Target: volume per atom of CuAuSn2 (P3m1) equal to 21.43 Å³ ± 0.01 Å³, varying the strain along [0001] under uniaxial stress. Method: PET-OMat-S, run in UPET 0.3.1. Runs can be performed at -2, -1, 0, +1 and +2 %, and at no other setting.

Starting at 0 %, the result is 21.60 Å³. The setting -1 % is chosen next, since the value so far is too high and stretching a crystal usually gives it more volume. The calculation at -1 % gives 21.52 Å³. From the last two runs a linear estimate gives about -2.1 %, so the next run is at -2 %, the nearest setting to it. It returns 21.43 Å³. The tolerance is met, and no further runs are needed. The search took three runs.